# Identification of a crystal with a specified band gap among crystals that contain magnesium

This record covers a search among 10 crystals that contain magnesium for a band gap of 6.028 eV within 0.200 eV. The band gap of each candidate was calculated individually, using PBEsol in FLEUR MaX-R8.1. The structures were not relaxed in these runs. They had been relaxed earlier with PBE. The candidates and their known mean atomic mass were as follows.

```
candidate   structure  mean atomic mass (u)
MgZnSe2        P6_3mc                  61.9
CsRbMg2Cl6      P-6m2                  48.0
Mg2Cd2TeS3       P3m1                  62.2
MgZn2CdO4          Pm                  41.4
MgF2         fluorite                  20.8
MgZnPbN2         P2/c                  65.0
MgSn5O6            Cm                  59.5
MgAu        CsCl type                 110.6
MgZnTe2          R-3m                  86.2
MgZn3Se4        Pm-3m                  67.0
```

The choice was guided by earlier results for crystals that contain magnesium, among which a higher mean atomic mass mostly went with a smaller band gap.

1. The initial candidate, MgSn5O6, yielded a band gap of 1.128 eV.
2. With the result too low, the search moved to a lower mean atomic mass: MgF2 (20.8 u), which gave 6.025 eV.

This crystal fulfilled the target, 6.028 eV, and the search ended after two runs.